For ZrB2 (P6/mmm), the share of Zr replaced by Al is varied until the density reaches 6.2 g/cm³ within 0.2 g/cm³, with each run calculated by PET-OMAD-S in UPET. At settings other than 0, 33.3, 66.7 and 100 %, no runs could be done.

We start at 33.3 %, which gives 5.2 g/cm³. This lies below the target. To find out which way to go, a second run is made at 66.7 %, and it gives 4.2 g/cm³. This moved away from the target, so we go to the other side, to 0 %, which gives 6.2 g/cm³. The result lies close enough to 6.2 g/cm³ to count as a match, and the search stopped here.